At which pressure does the density of Ga2InAs3 (Imm2) come to 5.447 g/cm³, within 0.008 g/cm³? Calculations with PBEsol in GPAW answer this. The set of permitted settings is 0, 0.5, 1, 1.5 and 2 GPa. Runs outside this set are not possible.

Starting at 0 GPa, the calculation gives 5.388 g/cm³. Pressure raises the density. With the value too low, this points to 1 GPa as the next setting. Result: 5.470 g/cm³. The last two runs, joined by a straight line, give an estimate of about 0.72 GPa. The next run is at 0.5 GPa, the nearest setting available, and gives 5.430 g/cm³. The results for the adjacent settings 0.5 GPa and 1 GPa enclose 5.447 g/cm³, yet each lies outside the tolerance. The closest result belongs to 0.5 GPa and amounts to 5.430 g/cm³. Joining the two results by a straight line gives an estimate of about 0.71 GPa for the target.